Using PBEsol in ABINIT, the biaxial strain in the (001) plane is varied until the volume per atom of Si2GeO6 (C2) lies within 0.050 Å³ of 13.317 Å³. Runs are possible at -2.4, -1.2, 0, +1.2 and +2.4 % only, so the answer has to be one of these settings.

With the setting at 0 %, the first result is 13.017 Å³. With the value too low, the choice of the next setting follows from the fact that stretching a crystal usually gives it more volume. It is +2.4 %, with a result of 13.543 Å³. From a linear estimate through the last two runs, the target lies near +1.4 %, so the next run is at +1.2 %, the closest setting available. It gives 13.282 Å³. This is within the tolerance, and the search ends after three runs.